### Finding the pressure at which Li2BiSbS4 (Pmma) reaches a target lattice parameter b

We determine at what pressure the lattice parameter b of Li2BiSbS4 (Pmma) comes to 5.3370 Å within a tolerance of 0.0010 Å. The calculations are carried out with r2SCAN+rVV10 in VASP 6.6.1. Runs are available at 0, 0.5, 1 and 1.5 GPa and at no other setting.

The search opens with a run at 0 GPa, which gives 5.3471 Å. As the current result is too high and pressure usually shortens the lattice parameters, the search continues on the side this indicates, with 0.5 GPa. That run gives 5.3373 Å. The target of 5.3370 Å is thus met within the tolerance, which concludes the search.